The ionisation energy of films that contain oxygen and the search for a target value

Among 11 films that contain oxygen, the one with an ionisation energy of 4.92 eV, within 0.10 eV, is sought. The ionisation energy is calculated for one candidate at a time, with PBEsol in VASP 6.6.1. The mean nearest-neighbour distance of each candidate is known from earlier calculations. The values are listed below.

```
candidate         crystal structure                    film  mean nearest-neighbour distance (Å)
Cu2O(111)                     Pn-3m                   7.4 Å                               1.8307
AlInCu2O4(11-20)               R-3m                   4.6 Å                               1.8554
Gd2SO2(0001)                      –  12 Å, S at the surface                               2.4384
NaLaO2(001)                I4_1/amd                   8.5 Å                               2.3729
Zr2N2O(001)                    Pnma                   8.4 Å                               2.0357
MgWO4(110)                 I4_1/amd                   4.8 Å                               1.8499
KMgNiIO6(11-20)                P312                   5.2 Å                               1.9540
TiGeO4(100)                   I-4m2                   7.4 Å                               1.8273
GeSnO4(001)                  P2_1/c                   7.6 Å                               1.8731
Mg4ZnO5(110)                 I4/mmm                   8.5 Å                               2.0960
TiSiO4(100)                    Cmmm                   9.4 Å                               1.7798
```

Among films that contain oxygen, a larger mean nearest-neighbour distance has mostly been found together with a lower ionisation energy. The choice of candidates is guided by this.

The search begins with TiGeO4(100). It gives 7.37 eV.

The value is too high. The next candidate, Mg4ZnO5(110), has a larger mean nearest-neighbour distance (2.0960 Å). For it, 4.85 eV is obtained.

This crystal is accordingly the one looked for, and no further crystals are examined.